The objective was a mean nearest-neighbour distance of 2.5754 Å (tolerance 0.0300 Å) for Te (P3_121), adjusted through the share of Te replaced by Se. Runs were done in the unnamed code with rVV10. Runs were possible only at 0, 33.3, 50, 91.7 and 100 %.

A first calculation at 33.3 % returned 2.7213 Å.

The first value was above the target. A probe at 50 % was made next and yielded 2.6292 Å.

The last step went the right way but not far enough, so the next run was at 91.7 %. It gave 2.4851 Å.

No setting met the tolerance. The target of 2.5754 Å lay between the results for the neighbouring settings 50 % and 91.7 %, but neither result was close enough. The closest was 50 %, with 2.6292 Å. Linear interpolation between the two put the target at about 65.6 %.

A complete log of the runs, in order of execution, follows.

| share replaced (%) | mean nearest-neighbour distance (Å) |
|---|---|
| 33.3 | 2.7213 |
| 50 | 2.6292 |
| 91.7 | 2.4851 |